Finding the share of Ag replaced by K that gives AgCl (rock salt) the wanted density

The question addressed here is at which share of Ag replaced by K the density of AgCl (rock salt) reaches 2.57 g/cm³, within 0.20 g/cm³, and calculations with CP2K at the PBE+D4 level are used to answer it. In practice this question can only be addressed at 0, 25, 50, 75 and 100 %, since these are the only settings at which runs are possible.

The opening run is made at 50 % and returns 3.51 g/cm³. Being too high, the value calls for a second run to find the direction, and at 100 % this yields 1.95 g/cm³. The last two results, joined by a straight line, point to a setting of about 80 %. The nearest one, 75 %, gives 2.66 g/cm³. This value is within the tolerance of the target, so no further runs were needed, and the search was complete after three runs.